At which biaxial strain in the (001) plane does the in-plane stress of NbMoSi2Ge2 (Pm) come to 5.0 GPa, within 0.5 GPa? We answer this with r2SCAN calculations in VASP 6.6.1. Runs are available at -1.5, -0.75, +0.75 and +1.5 % and at no other setting.

We start at +0.75 % and obtain 2.6 GPa. It is known that more stretching needs more tensile stress. As the present result is too low, the search continues with +1.5 % and finds 5.0 GPa. This is within the tolerance, so the search ends.